### WMo3N4 (P-6m2): finding the share of Mo replaced by Ta that gives a target mean nearest-neighbour distance

To find the share of Mo replaced by Ta at which WMo3N4 (P-6m2) has a mean nearest-neighbour distance of 2.18 Å, within 0.01 Å, a series of HSE06 calculations was run in the unnamed plane-wave code. Only the settings 0, 33.3, 66.7 and 100 % were available for the runs.

A first calculation at 0 % returns 2.14 Å. The opening run sat at one end of the available settings, and the value it produced was too low. The remaining candidates all lie on one side, so 66.7 % comes next. Its result is 2.18 Å. The value is close enough to the target, and the search ends after two runs.